The aim is to find which of 12 films that contain silicon has a work function of 3.83 eV, to within 0.04 eV. The work function is calculated for one candidate at a time with r2SCAN in the unnamed code.

The candidates and their mean nearest-neighbour distance, as obtained in earlier calculations, are tabulated below.

```
candidate           crystal structure                     film  mean nearest-neighbour distance (Å)
Zr2SiC(010)                    Pmc2_1                   10.1 Å                                 2.35
TaW2Si6(100)                     C2/m                    4.0 Å                                 2.42
CoIrSiGe(100)                    P2_1                   18.4 Å                                 2.32
WMoSi3Ge(010)                    Amm2                    6.8 Å                                 2.54
Ti2NiPtSi2(100)                Pmn2_1                    5.6 Å                                 2.39
MoSiC2(11-20)                  P6_3mc                    4.7 Å                                 1.86
SrSi2(001)                     P4_332                    6.5 Å                                 2.62
Ca5Zn4Co6Si10(100)                  –  10 Å, Zn at the surface                                 2.43
Ni2SiGe(100)                     P2_1                    4.5 Å                                 2.33
NiSi(001)                        Pnma                   11.2 Å                                 2.26
LaAlSi2(11-20)                  P-3m1                    4.2 Å                                 2.59
Ni4PdSi2Ge(100)                     –   9 Å, Pd at the surface                                 2.30
```

For films that contain silicon, previous results indicate that the work function is mostly smaller where the mean nearest-neighbour distance is larger, and the search makes use of this.

First to be calculated is MoSiC2(11-20), with a work function of 4.72 eV. This is too high, so a crystal with a larger mean nearest-neighbour distance comes next: NiSi(001), whose mean nearest-neighbour distance is 2.26 Å. It gives 4.48 eV. Since the result is above the target, WMoSi3Ge(010) is chosen next for its larger mean nearest-neighbour distance of 2.54 Å. Its result is 4.28 eV. With the value above the target, a candidate with a larger mean nearest-neighbour distance is needed, and SrSi2(001) (2.62 Å) gives 3.40 eV. A straight line through the two most recent results gives an estimated mean nearest-neighbour distance of 2.58 Å for the target. LaAlSi2(11-20), whose mean nearest-neighbour distance of 2.59 Å is the nearest available, gives 3.80 eV. With this the search is complete after five runs: this is the crystal required.